We have 13 crystals of space group P3m1 that contain selenium. We want one with an effective hole mass of 0.201 mₑ, give or take 0.020 mₑ. Each candidate is calculated separately with LDA in VASP 6.6.1.

The table below lists the minimum direct gap for each candidate. These values come from earlier calculations.

| candidate | minimum direct gap (eV) |
|---|---|
| Zn2TeSe | 0.45 |
| BeCdSeS | 1.82 |
| SiSeS | 1.36 |
| Mg3ZnSe4 | 1.87 |
| In4Se3S | 0.30 |
| MgZn2Se3 | 1.47 |
| GaIn3Se3S | 0.41 |
| HfSeS | 1.40 |
| Sn3Se2S4 | 1.04 |
| Ga3InSe3S | 0.77 |
| Ga4In4Se7S | 0.39 |
| MgPbSe2 | 1.35 |
| Mg3Te2Se | 1.80 |

Here is a rule of thumb for crystals of space group P3m1 that contain selenium. When the minimum direct gap is larger, the effective hole mass is mostly larger, too. Earlier results support this, and we use it to choose.

1. First up is SiSeS, which gives 0.513 mₑ.
2. The result is too high, so the next minimum direct gap should be smaller. In4Se3S has 0.30 eV. It gives 0.104 mₑ.
3. The last two results define a straight line. That line reaches the target near a minimum direct gap of 0.55 eV. So we take Zn2TeSe, at 0.45 eV, and get 0.204 mₑ.

This meets 0.201 mₑ within the tolerance. So the search has found its crystal.